Using MACE-MPA-0 in MACE, I searched for the biaxial strain in the (0001) plane at which the calculated strain normal to the plane of Na2SO (P31m) equals 0.57 % to within 0.10 %. Calculations can be carried out only at the following settings: -2, -1, +1 and +2 %.

I started the search at +2 %, which gave -1.06 %. The value obtained so far was too low. Since a crystal that is stretched in a plane usually gets thinner across it, I chose +1 % as the next setting, which gave -0.54 %. The last two runs, joined by a straight line, point to about -1.1 %. At -1 %, the closest available setting, I obtained 0.60 %. I consider the search complete at -1 %, where I obtain 0.60 %. In all, it required three runs.